Question: which of 8 crystals of space group I4/mmm has a formation energy of −0.853 eV/atom, within 0.040 eV/atom? Formation energy was calculated one candidate at a time with HSE06 in the unnamed plane-wave code.

The mean nearest-neighbour distance of each candidate is known from earlier calculations:

```
candidate  mean nearest-neighbour distance (Å)
Ti3WC4                                  2.1443
Ti4CN3                                  2.0887
Hf4CN3                                  2.2567
Hf2N2O                                  2.0220
ZrPt8                                   2.7860
Zr4CN3                                  2.2804
Al3GaP2N2                               2.2901
Ti3VC4                                  2.1168
```

Earlier results for crystals of space group I4/mmm show that those with a larger mean nearest-neighbour distance mostly have a higher formation energy. That guides the choice here.

First candidate: Ti4CN3, with a formation energy of −1.678 eV/atom.

Below target, so the next candidate has a larger mean nearest-neighbour distance: Al3GaP2N2 at 2.2901 Å. It gives −0.054 eV/atom.

From a straight-line estimate the target should lie at a mean nearest-neighbour distance of about 2.1910 Å. Next is Ti3WC4 (2.1443 Å), giving −0.826 eV/atom.

That is close enough to −0.853 eV/atom to be within the tolerance, so this crystal is the one sought.